For Sr2MgMoO6 (I4/m), the strain along [100] under uniaxial stress is sought at which its band gap comes to 3.525 eV, within 0.004 eV, by means of HSEsol calculations performed with the unnamed code. The crystal structures used in these calculations had previously been relaxed with PBEsol. Calculations are available only at -2.4, -1.2, 0, +1.2 and +2.4 %, so the answer can be given only in terms of these settings.

Starting at 0 %, the first run returns 3.557 eV.

With the value too high and only one point available, it is unclear which way the setting should move, so a further run is made at +2.4 %, where the result is 3.496 eV.

From a straight line through the last two results, the target should be reached at about +1.3 %, and the run at the nearest available setting, +1.2 %, yields 3.525 eV.

This lies within the tolerance of the target, and the search therefore ends here.